We searched 11 crystals with the cubic perovskite structure for a volume per atom of 19.9 Å³ within 0.8 Å³, calculating one candidate at a time with PBE in VASP.

The known mean atomic mass of each candidate:

\begin{tabular}{lr}
\hline
candidate & mean atomic mass (u) \\
\hline
CrCdB3 & 39 \\
CaLiF3 & 21 \\
ZrTiS3 & 47 \\
CsSnI3 & 126 \\
RbCrBr3 & 75 \\
VSeS3 & 45 \\
CrSiB3 & 23 \\
CrBiF3 & 64 \\
YTiTe3 & 104 \\
GaPtSe3 & 100 \\
NaTiPt3 & 131 \\
\hline
\end{tabular}

For crystals with the cubic perovskite structure, earlier results mostly pair a higher mean atomic mass with a larger volume per atom, and this guides the search.

We start with CaLiF3, which gives 10.6 Å³. Too low. Next is ZrTiS3, with the higher mean atomic mass of 47 u, giving 19.6 Å³. The result is within tolerance, so this is the crystal sought, and the search ends after two runs.